The aim is to find the strain along [100] under uniaxial stress at which the minimum direct gap of TaNbN2 (C2) reaches 0.47 eV, to within 0.01 eV. Calculations with revTPSS in VASP 6.6.1 are used for this. No settings other than -3.6, -2.4, -1.2 and 0 % are available for calculation.

First run: 0.62 eV at 0 %. Too high at the first, end-of-range setting. That leaves settings on one side only. The next, -1.2 %, gives 0.55 eV. The straight line through the two most recent runs meets the target at about -2.6 %. At -2.4 %, the nearest setting, the result is 0.47 eV. The result is close enough to the target, and no further runs are needed.